Target: a minimum direct gap of 1.19 eV, within 0.04 eV, among 11 crystals of space group Cm that contain sulfur. Each candidate is calculated in turn with PBE+D3(BJ) in VASP 6.6.1.

For each candidate, the volume per atom is already known from earlier calculations:

| candidate | volume per atom (Å³) |
|---|---|
| TiPt2Se4S2 | 19.9 |
| W4Se7S | 19.6 |
| WMo3Se2S6 | 17.9 |
| Ga2In2TeS3 | 26.7 |
| WMoTe2S2 | 20.5 |
| Mo2TeSe2S | 20.1 |
| Bi2Sb2Te4SeS | 30.1 |
| BiSb3S6 | 24.2 |
| GaIn3S4 | 25.0 |
| Mo4Te3SeS4 | 20.1 |
| Mo2TeSeS2 | 19.3 |

Within crystals of space group Cm that contain sulfur, the volume per atom and the minimum direct gap have tended to move in opposite directions: those with a larger volume per atom mostly have a smaller minimum direct gap. This informs the choice. First up is Mo2TeSeS2, at 1.24 eV. The value is above target. A larger volume per atom should help, so TiPt2Se4S2 (volume per atom 19.9 Å³) was run next and gives 0.34 eV. That is too low, so a crystal with a smaller volume per atom is next: W4Se7S, with a volume per atom of 19.6 Å³. It gives 1.20 eV. That matches the target of 1.19 eV, and the search ends after three runs.